Determination of the pressure at which Cu3Sn (Pmmn) reaches a specified lattice parameter c

The question addressed here is what pressure gives Cu3Sn (Pmmn) a lattice parameter c of 4.666 Å, within 0.006 Å. It is answered by a sequence of MACE-MPA-0 calculations in MACE. Calculations are available only at the following settings: 0, 3, 6 and 9 GPa.

The search begins at 0 GPa, where the result is 4.769 Å. So far the result is too high. It is known that pressure usually shortens the lattice parameters. The search therefore moves to 6 GPa, which yields 4.683 Å.

Although the last step brought the value closer to the target, it was insufficient, and a run at 9 GPa, further along, follows. It yields 4.651 Å. Although the target of 4.666 Å lies between the results for 6 GPa and 9 GPa, two adjacent settings, neither result is within the tolerance, and no further setting remains. Of the two, 9 GPa is closer, with 4.651 Å. A linear estimate places the target at about 7.6 GPa.